Which share of P replaced by As brings the shear modulus of LiZnP (half-Heusler) to 46.9 GPa? We accept results within 0.6 GPa. Each run is done with UPET at the PET-OMAD-S level. The list of possible settings is fixed: 0, 25, 50, 75 and 100 %. Runs at other settings are not possible.

We start at 100 %. The result is 41.5 GPa. The opening run used one end of the settings. Its value is below what we want. Only the settings on one side can help now. With 75 %, the result is 44.0 GPa. A straight line through the last two runs reaches the target at about 46 %. The nearest available setting is 50 %, which gives 46.9 GPa. This value is close enough to the target of 46.9 GPa. The search took three runs.

All runs from this page are collected here. They appear in the order they were made.

| share replaced (%) | shear modulus (GPa) |
|---|---|
| 100 | 41.5 |
| 75 | 44.0 |
| 50 | 46.9 |